To find which of 8 crystals that contain hafnium reaches a lattice thermal conductivity at 300 K of 17 W/(m K) within 1 W/(m K), the candidates are calculated in turn with PET-OMat-S in UPET.

Before the search begins, the transverse speed of sound of each candidate is taken from earlier calculations and listed in the table that follows.

| candidate | structure | transverse speed of sound (km/s) |
|---|---|---|
| HfNiSn | half-Heusler | 2.7 |
| HfO2 | Pca2_1 | 3.2 |
| Ba2HfTiO6 | P4mm | 3.6 |
| HfNiSi | half-Heusler | 3.2 |
| ZrHf3O8 | P2/m | 3.4 |
| HfPdGe | half-Heusler | 2.3 |
| HfGeO4 | Pmn2_1 | 3.8 |
| HfPtSi | half-Heusler | 2.5 |

Previous results for crystals that contain hafnium point to a common trend, in which candidates with a higher transverse speed of sound mostly have a lower lattice thermal conductivity at 300 K. This trend is used to pick the next candidate. The first candidate is HfGeO4, with a calculated lattice thermal conductivity at 300 K of 10 W/(m K). The last result falls short of the target, so ZrHf3O8 is calculated next, with a lower transverse speed of sound of 3.4 km/s. It gives 13 W/(m K). Because the value is too low, the search turns to HfO2, which has a lower transverse speed of sound (3.2 km/s). The calculation gives 8 W/(m K). The calculation for HfO2 did not follow the rule of thumb and moved away from the target. This means the transverse speed of sound does not account for everything, and further candidates are tried. To bring the value up, the next candidate should have a lower transverse speed of sound. The choice is HfNiSn, at 2.7 km/s, which gives 16 W/(m K). This crystal is the one that was looked for, so the search ends here.